Screening of crystals that contain scandium by elastic constant C11

Target: elastic constant C11 of 88.9 GPa, within 7.0 GPa, among 16 crystals that contain scandium. Method PET-OMat-S, program UPET, one candidate per run. For reference, the mean nearest-neighbour distance of each candidate, known from previous calculations, is tabulated here.

```json
[
  {"candidate": "ScCd", "structure": "CsCl type", "mean nearest-neighbour distance (Å)": 3.07},
  {"candidate": "ScTi2BiO6", "structure": "R3", "mean nearest-neighbour distance (Å)": 2.05},
  {"candidate": "Y4MgScRu2", "structure": "R-3m", "mean nearest-neighbour distance (Å)": 3.05},
  {"candidate": "LaScBi2O6", "structure": "R3", "mean nearest-neighbour distance (Å)": 2.22},
  {"candidate": "Sc3Al3Ga2Ir", "structure": "P-62m", "mean nearest-neighbour distance (Å)": 2.68},
  {"candidate": "ScNbSn4", "structure": "I422", "mean nearest-neighbour distance (Å)": 2.96},
  {"candidate": "ScVPb2O6", "structure": "P4/mmm", "mean nearest-neighbour distance (Å)": 2.11},
  {"candidate": "ScAl3C3", "structure": "P-6m2", "mean nearest-neighbour distance (Å)": 2.02},
  {"candidate": "ScInN2", "structure": "I-42d", "mean nearest-neighbour distance (Å)": 2.13},
  {"candidate": "LaScO3", "structure": "P-3m1", "mean nearest-neighbour distance (Å)": 2.24},
  {"candidate": "Sc2AlGaN4", "structure": "I-4", "mean nearest-neighbour distance (Å)": 1.98},
  {"candidate": "ScAlBi2O6", "structure": "R3", "mean nearest-neighbour distance (Å)": 2.04},
  {"candidate": "Y4MgScOs2", "structure": "R-3m", "mean nearest-neighbour distance (Å)": 3.05},
  {"candidate": "Sc3AlCu2", "structure": "P4/mmm", "mean nearest-neighbour distance (Å)": 2.82},
  {"candidate": "ScMn2Sb2", "structure": "P-3m1", "mean nearest-neighbour distance (Å)": 2.74},
  {"candidate": "ScPb3B3", "structure": "R3m", "mean nearest-neighbour distance (Å)": 2.07}
]
```

The selection was guided by earlier results for crystals that contain scandium, according to which those with a larger mean nearest-neighbour distance mostly have a lower elastic constant C11.

1. The search begins with Sc3Al3Ga2Ir, which gives 175.7 GPa.
2. Too high. Next is ScCd, whose mean nearest-neighbour distance is larger (3.07 Å). Result: 85.3 GPa.

This result meets the target of 88.9 GPa, so the crystal sought has been found, after two runs.